# Selecting a crystal with a target minimum direct gap from crystals that contain silicon

Among 12 crystals that contain silicon, the aim was to find one with a minimum direct gap of 2.310 eV within 0.100 eV. The minimum direct gap was calculated for one candidate at a time with PW91 in VASP. Prior to these calculations, the structures were relaxed with PBEsol. For all candidates, the mean atomic mass had been determined previously. The values are listed below.

```
candidate     structure  mean atomic mass (u)
SiGe3O8            C2/m                 31.16
HfSiO4               P2                 45.10
SnSiO4          P-42_1m                 35.13
Zn4SiS6              Cc                 43.81
Ti2Pt2SiGe          R3m                 97.77
TiSi2O6            C222                 22.23
SnSiO4               P2                 35.13
SiGe        zinc blende                 50.36
Si3Ge               R3m                 39.22
MgZnSi2O6            R3                 24.18
OsSi              P2_13                109.16
SiGeN2O            P2_1                 28.95
```

Candidates were selected using the trend found earlier for crystals that contain silicon: a higher mean atomic mass mostly came with a smaller minimum direct gap.

For Ti2Pt2SiGe, the first crystal calculated, the result was 1.188 eV. The value was below the target. A crystal with a lower mean atomic mass, SiGe at 50.36 u, was calculated next and yielded 1.571 eV. Since the value fell short of the target, the next candidate had a lower mean atomic mass. This was SnSiO4 (P-42_1m) (35.13 u), which gave 2.113 eV. According to a linear estimate, the target corresponded to a mean atomic mass of about 29.59 u. The next candidate was SiGeN2O (28.95 u), which gave 3.862 eV. The result was too high, so a crystal with a higher mean atomic mass was chosen next: SiGe3O8, with a mean atomic mass of 31.16 u. It gave 2.347 eV. This value agreed with the target of 2.310 eV within the tolerance, and the crystal was taken as the one sought.